The biaxial strain in the (11-20) plane at which the Fermi velocity of NbMoN2 (P-3m1) reaches 6.103 ×10⁵ m/s within 0.030 ×10⁵ m/s is sought. It is determined by LDA calculations with Quantum ESPRESSO. The calculations were based on structures previously relaxed with PBEsol. Results can be obtained at 0, +1, +2 and +3 % and at no intermediate or additional settings.

The first run, at +2 %, gives 5.638 ×10⁵ m/s.

Since the result is too low and one run does not show the direction, 0 % is tried next. The result is 6.087 ×10⁵ m/s. With this, 6.103 ×10⁵ m/s is matched within the tolerance after two runs, and the search is closed.